The aim is the biaxial strain in the (001) plane at which Sr3ZrTi2O9 (P4/mmm) has a volume per atom of 13.181 Å³, to within 0.020 Å³. Calculations use PBE in Quantum ESPRESSO. The choice is limited to 0, +0.8, +1.6 and +2.4 %, since calculations are possible at these settings and at no others.

The search begins at 0 %, with a result of 13.042 Å³.

It is known that stretching a crystal usually gives it more volume. Because the current value is too low, the next run used +1.6 % and obtained 13.352 Å³.

A straight line through the last two runs reaches the target at about +0.72 %. The nearest available setting, +0.8 %, gives 13.195 Å³.

This is within the tolerance. The search is complete after three runs.